The share of Al replaced by Ga is sought at which the mean nearest-neighbour distance of Al2Au (antifluorite) comes to 2.6239 Å, to within 0.0020 Å. Runs use MACE-MPA-0 with MACE. The entries for this crystal cover 0, 37.5, 50, 75 and 100 % and no other settings.

First run: 100 %, giving 2.6868 Å. Because the first run, at the end of the range, gave too high a value, all remaining candidates lie on one side. The next is 50 %, with a result of 2.6469 Å.

By linear estimate from the last two runs, the target lies near 21 %. The run at 37.5 %, the closest setting available, gives 2.6303 Å. The change was in the right direction but too small. A run further on, at 0 %, gives 2.6241 Å. The result meets the target of 2.6239 Å within the tolerance. The search is complete.